The aim is to find the strain along [0001] under uniaxial stress that brings the volume per atom of ScAlO3 (R32) to 10.04 Å³, with a tolerance of 0.01 Å³. Runs were done with rigid-ion Morse in LAMMPS. Only a fixed set of settings can be used for the runs, namely -2.4, -1.2, 0, +1.2 and +2.4 %.

The first run, at +1.2 %, gives 10.16 Å³.

The value so far is too high. Since stretching a crystal usually gives it more volume, the next run uses -1.2 %, which gives 10.04 Å³. The target of 10.04 Å³ is thus met within tolerance, and the search stops here.